Take SiSn (P-3m1). Which thickness of a hydrogen-capped film with (10-10) faces gives it an electron affinity of 3.36 eV, to within 0.02 eV? We'll find out by running PBEsol in GPAW. We can't pick any setting we like. We can run at 3.7, 7.3, 11 and 14.7 Å, and only there.

We start at 7.3 Å. That gives 3.69 eV. We're above the target. Which way to move? One run can't say. So we try 3.7 Å, and get 3.35 eV. This one is within the tolerance. So we are finished. It took two runs.